Selection of crystals that contain lanthanum by density of states near the Fermi level

The objective is to find, among 16 crystals that contain lanthanum, a crystal whose density of states near the Fermi level is 0.414 states/eV per atom within 0.020 states/eV per atom. Each candidate is calculated separately with r2SCAN in VASP. The calculations were performed on structures that had been relaxed beforehand with PBEsol. The table below lists the known mean atomic mass for each candidate.

| candidate | structure | mean atomic mass (u) |
|---|---|---|
| La2ZnNiSb4 | P-4m2 | 111.1 |
| LaCoPtSi2 | I-4m2 | 89.8 |
| LaMg2Ni | Cmcm | 61.6 |
| La2AlFeSe6 | Fm-3m | 83.4 |
| LaHg2 | P6/mmm | 180.0 |
| La2Ni3 | Cmce | 90.8 |
| LaPd | Cmcm | 122.7 |
| La2AlNiO6 | P4/mmm | 45.9 |
| LaHfCoAu | Amm2 | 143.3 |
| LaAuSi | P6_3mc | 121.3 |
| CsLaSn2S6 | P4/mmm | 70.2 |
| La2MnFeO6 | R-3 | 48.5 |
| LaFeNi4 | P-6m2 | 71.6 |
| KLaTa2O6 | P4/mmm | 63.6 |
| LaNi2SiGe | I4mm | 71.4 |
| La3InC | Pm-3m | 108.7 |

Among crystals that contain lanthanum, a higher mean atomic mass has in earlier results mostly gone with a higher density of states near the Fermi level. The choice of candidates is guided accordingly.

The search begins with CsLaSn2S6. Its density of states near the Fermi level is calculated as 0.148 states/eV per atom. Since the result falls short of the target, the next candidate should have a higher mean atomic mass. This is La2ZnNiSb4 (111.1 u), which gives 0.291 states/eV per atom. From a straight line through the previous two results, the target should lie at a mean atomic mass of about 146.3 u. The nearest remaining crystal, LaHfCoAu at 143.3 u, gives 0.755 states/eV per atom. Drawing a straight line through the two most recent results gives a mean atomic mass of roughly 119.6 u. Among those left, LaAuSi (121.3 u) is nearest and yields 0.405 states/eV per atom. The search is therefore complete, with this crystal as the result after four runs.